**Selection among crystals that contain indium by formation energy**

A crystal is sought among 14 crystals that contain indium whose formation energy lies within 0.04 eV/atom of -0.49 eV/atom. The candidates are calculated in turn with WC, run in SIESTA.

The table below gives the volume per atom of every candidate, taken from earlier calculations.

```
candidate,volume per atom (Å³)
SrIn3 (Cu3Au type),27.453
Al2Ga3InAs6 (Cm),23.979
ZnIn3Pt2 (R3m),20.704
In5Sb4As (R3m),33.877
AlGa2InO6 (R3),10.203
In2Au9Sn (P-3m1),18.180
InSbAsP (Pmm2),23.070
Lu2Al3In3 (Pmm2),20.559
Ga5InSb3AsP2 (Cm),25.944
Ca4InAuN2 (Amm2),20.285
AlIn3Sb4 (P-43m),33.645
Al2Ga3InAs2N4 (Cm),15.056
YIn3N4 (Pm-3m),13.367
Al2Ga3InN6 (P31m),11.781
```

For crystals that contain indium, earlier results indicate that a larger volume per atom mostly goes with a higher formation energy. The search uses this relation. The calculation for SrIn3, the first candidate, gives a formation energy of -0.38 eV/atom. A candidate with a smaller volume per atom should bring the value down. The next one is Ga5InSb3AsP2, whose volume per atom is 25.944 Å³, and it gives -0.19 eV/atom. The rule of thumb fails for Ga5InSb3AsP2, whose result moved away from the target. The volume per atom is a guide, not a complete description, and further candidates are needed. Since the value exceeds the target, we turn to a crystal with a smaller volume per atom, InSbAsP (23.070 Å³). Its result is 0.00 eV/atom. The result for InSbAsP departs from the expected trend and takes the value away from the target, so the volume per atom cannot be all that matters. The search continues. A candidate with a smaller volume per atom should bring the value down. The next one is Al2Ga3InAs2N4, whose volume per atom is 15.056 Å³, and it gives -0.50 eV/atom. The search ends here after four runs: this crystal meets the target.